At which biaxial strain in the (001) plane does the band gap of BiO2 (C2/c) reach 1.35 eV, within 0.01 eV? We answer this with r2SCAN+rVV10 calculations in VASP 6.6.1. The atomic positions and cells had been relaxed with r2SCAN before these runs. Only a fixed set of settings can be used. These are 0, +1, +2 and +3 %.

We begin with +3 % and obtain 1.31 eV. We started at an extreme setting. The value there is too low. This leaves settings on one side only. Next comes +2 %, with a result of 1.38 eV. No setting meets the target. The target of 1.35 eV lies between the results for +2 % and +3 %, which are neighbours. Neither result is within the tolerance. The closest is +2 %, with 1.38 eV. A straight line between the two results reaches 1.35 eV at about +2.4 %.